To identify which of 11 crystals of space group Pm has a volume per atom of 35.220 Å³ within 0.700 Å³, we calculate the candidates one at a time with PET-OMat-S in UPET. The table collects the mean atomic mass of the candidates, which we know before starting.

```
candidate    mean atomic mass (u)
CoIr3Si4                    93.49
AlIn7Sb7As                 109.87
Ti2CoCu                     54.55
MgZn3S4                     43.59
La2LuAlO6                   57.58
Ta3W4Mo                    171.77
Y4AlGaSb6                   98.57
ZnGa6SiN8                   38.99
Al2In2As3N                  65.30
Fe2CoNiB4                   34.07
MgZn3Te2SeS                 73.33
```

The choice follows a trend from earlier results for crystals of space group Pm: those with a higher mean atomic mass mostly show a larger volume per atom. Starting with La2LuAlO6, we find a volume per atom of 16.774 Å³. This is too low, so we turn to a crystal with a higher mean atomic mass: AlIn7Sb7As, with 109.87 u, gives 34.806 Å³. With this result, the search finds the crystal that matches the target of 35.220 Å³.